**Matching a wanted band gap across crystals that contain oxygen**

The task is to find, among 13 crystals that contain oxygen, a crystal whose band gap is 3.27 eV within 0.10 eV. Each candidate is calculated in turn with PBE, using Quantum ESPRESSO. Table: mean nearest-neighbour distance for each candidate, taken from earlier calculations.

```
candidate	mean nearest-neighbour distance (Å)
Sc2TiBiO6 (R3)	2.0557
TiIrO4 (Cmmm)	1.9895
ZrSi3O8 (C222)	1.8164
ZnCr2O4 (spinel)	2.0023
Hf2TiNbO8 (P-42m)	1.9726
HfSiO4 (P-42_1m)	1.8479
YGaPbO4 (I4mm)	2.0732
SiAs2O7 (P6_3/m)	1.7262
Li6CO (P-6m2)	2.0937
Li2CoRhO4 (C2/m)	1.9971
TaNbO5 (Pmn2_1)	1.8866
SnO2 (P3_121)	1.9691
Li6CdO4 (P4_2/nmc)	1.9615
```

Earlier results for crystals that contain oxygen show that those with a larger mean nearest-neighbour distance mostly have a smaller band gap. This guides the choice of the next candidate.

1. We start with Li2CoRhO4 and obtain 0.96 eV.
2. Below the target: the next choice is ZrSi3O8, with a smaller mean nearest-neighbour distance of 1.8164 Å, giving 4.28 eV.
3. A straight line through the last two results puts the target at a mean nearest-neighbour distance of about 1.8714 Å. Of the remaining candidates, TaNbO5 comes nearest, at 1.8866 Å, and gives 2.22 eV.
4. A straight line through the last two points reaches the target at a mean nearest-neighbour distance near 1.8508 Å. Closest among the rest is HfSiO4, with 1.8479 Å, giving 3.22 eV.

The match is within the tolerance, so the search over crystals is complete.